I looked for the share of Sn replaced by Ge at which SnSeS (single layer) has a lattice parameter a of 3.782 Å, allowing 0.010 Å either way, using RPBE+D3 in GPAW 26.7.0. Runs are possible only at the following settings: 0, 25, 50, 75 and 100 %.

The calculation at 100 %, the first of the series, gave 3.546 Å. 50 % was tried next, because the first run, made at the end of the range of settings, gave a value that was too low and left candidates on one side only. It gave 3.667 Å.

The last two runs, joined by a straight line, suggest about 2 %. At 0 %, the nearest setting available, the result was 3.780 Å. As this is within the tolerance, no further runs were needed. The search took three runs in total.